## Band gap across crystals that contain indium

The aim is a band gap of 2.5 eV, within 0.1 eV, among 10 crystals that contain indium. Each candidate gets its own B3LYP calculation in VASP 6.6.1. For the structures, a prior r2SCAN relaxation was used.

Already available for every candidate is the mean atomic mass, listed here.

| candidate | structure | mean atomic mass (u) |
|---|---|---|
| In3As2P | Imm2 | 87.5 |
| ZnInSbTe | R3m | 107.4 |
| ScAl2In3N6 | P2/m | 44.0 |
| In4Cu4SeS7 | Imm2 | 63.6 |
| AlGa2In2AsP4 | Cm | 59.5 |
| AlIn5As3P3 | Cm | 76.6 |
| Al5InSbAs3P2 | Cm | 54.9 |
| AlIn4AsP4 | Cm | 68.5 |
| InCuSe2 | P-4m2 | 84.1 |
| ScInN2 | Cm | 46.9 |

Within crystals that contain indium, earlier results mostly pair a higher mean atomic mass with a smaller band gap. The selection follows this. The search starts with In3As2P, whose band gap comes out at 0.9 eV. Too low. Next is ScAl2In3N6, which has a lower mean atomic mass (44.0 u), giving 2.5 eV. Close enough to 2.5 eV. This crystal is the one, found after two runs.